At which share of Ag replaced by Li does the maximum zone-centre vibration frequency of AlAgTe2 (P3m1) reach 343 cm⁻¹, within 3 cm⁻¹? Calculations with r2SCAN in the unnamed code answer this. The choice of setting is limited to 0, 33.3, 66.7 and 100 %.

At 100 %, the first run gives 361 cm⁻¹. The first run sat at an end of the range. Its value was too high. So only the settings on one side are left. We try 33.3 % next and get 328 cm⁻¹. Draw a straight line through the last two results. It meets the target near 64 %. So the next run is at 66.7 %, which gives 344 cm⁻¹. The value lies within the tolerance, so we stop.